# Selecting among crystals of space group I-42d by minimum optical phonon frequency

Which of 15 crystals of space group I-42d reaches a minimum optical phonon frequency of 146.91 cm⁻¹, within 7.00 cm⁻¹? Candidates are calculated one after another with PBE in VASP 6.6.1. The table gives the known mean atomic mass of every candidate.

| candidate | mean atomic mass (u) |
|---|---|
| MgSnN2 | 42.76 |
| SiGe2Sn | 73.01 |
| BeSiN2 | 16.28 |
| GaCuS2 | 49.35 |
| CdSiAs2 | 72.58 |
| LiAgF2 | 38.20 |
| Si2GeN4 | 26.40 |
| In2AsP | 83.88 |
| MgZnO2 | 30.42 |
| Si2PbN4 | 45.63 |
| GaAgTe2 | 108.20 |
| AlAgSe2 | 73.20 |
| HfSe2 | 112.14 |
| AlAgS2 | 49.74 |
| AlCuSe2 | 62.12 |

Among crystals of space group I-42d, a higher mean atomic mass has mostly gone with a lower minimum optical phonon frequency in earlier results. The search uses this to choose candidates. The search starts with GaCuS2: minimum optical phonon frequency is 76.57 cm⁻¹. MgZnO2 follows, chosen for its lower mean atomic mass of 30.42 u. Result: 146.91 cm⁻¹. The result lies within the tolerance, so the search stops at this crystal.